Target: an electron affinity of 1.2 eV, within 0.2 eV, among 9 films that contain oxygen. Calculations run one candidate at a time, with vdW-DF-cx in SIESTA 5.4.2.

The candidates, with mean nearest-neighbour distance as known from earlier calculations:

```json
[
  {"candidate": "Sr2ZnCu2S2O2(100)", "crystal structure": "I4/mmm", "film": "7.9 Å", "mean nearest-neighbour distance (Å)": 2.2501},
  {"candidate": "HfO2(100)", "crystal structure": "P4_2/nmc", "film": "7.1 Å", "mean nearest-neighbour distance (Å)": 2.0120},
  {"candidate": "SiGeO4(010)", "crystal structure": "Cmmm", "film": "12.4 Å", "mean nearest-neighbour distance (Å)": 1.8111},
  {"candidate": "Ba2SnO4(001)", "crystal structure": "I4/mmm", "film": "13.3 Å", "mean nearest-neighbour distance (Å)": 2.2704},
  {"candidate": "ZnO(001)", "crystal structure": "rock salt", "film": "19.2 Å", "mean nearest-neighbour distance (Å)": 2.1317},
  {"candidate": "MgO(001)", "crystal structure": "rock salt", "film": "10.5 Å", "mean nearest-neighbour distance (Å)": 2.1241},
  {"candidate": "TiO2(100)", "crystal structure": "C2/m", "film": "5.9 Å", "mean nearest-neighbour distance (Å)": 1.8436},
  {"candidate": "SnO2(001)", "crystal structure": "rutile", "film": "8.0 Å", "mean nearest-neighbour distance (Å)": 2.0444},
  {"candidate": "Ta2O5(010)", "crystal structure": "Cmmm", "film": "6.5 Å", "mean nearest-neighbour distance (Å)": 1.9297}
]
```

In films that contain oxygen, mean nearest-neighbour distance is a useful guide, since earlier results mostly pair a larger mean nearest-neighbour distance with a smaller electron affinity.

1. Starting with Ta2O5(010): 3.7 eV.
2. The value lies above the target. A larger mean nearest-neighbour distance is called for, and ZnO(001), at 2.1317 Å, gives 3.9 eV.
3. The result for ZnO(001) moved away from the target, against the rule of thumb, so the mean nearest-neighbour distance is not all that counts. The search goes on. Since the value is too high, Ba2SnO4(001) is tried next for its larger mean nearest-neighbour distance of 2.2704 Å. It gives 1.1 eV.

That matches the target of 1.2 eV within the tolerance. Search done after three runs.